## Finding the strain along [001] under uniaxial stress that gives Al4CuAu (I422) a set density

Goal: a density of 6.205 g/cm³ ± 0.004 g/cm³ for Al4CuAu (I422), by varying the strain along [001] under uniaxial stress. Calculations: MACE-MPA-0, MACE 0.3.16. Runs can be made at -1, 0, +1 and +2 % only.

The first run, at 0 %, gives 6.235 g/cm³. The value is too high. Since stretching a crystal usually lowers its density, the next setting is +2 %, which gives 6.181 g/cm³. A straight line through the last two runs reaches the target near +1.1 %. The nearest available setting, +1 %, gives 6.207 g/cm³. The result is close enough to 6.205 g/cm³, so the search is complete after three runs.